The pressure that brings NiSi2 (fluorite) to the wanted volume per atom

At what pressure does NiSi2 (fluorite) reach a volume per atom of 12.703 Å³, to within 0.030 Å³? I run LDA calculations in VASP 6.6.1 to answer that. Keep in mind that the setup allows 0, 2, 4, 6 and 8 GPa and nothing else.

At 0 GPa, the first run comes out at 12.844 Å³.

The value so far is too high. Since pressure lowers the volume per atom, I move to 4 GPa, which gives 12.550 Å³.

Going by a straight line through the last two points, the target lies at about 1.9 GPa. So I take 2 GPa, the nearest setting, which gives 12.692 Å³.

This meets the target 12.703 Å³ within the tolerance, so no further runs are needed.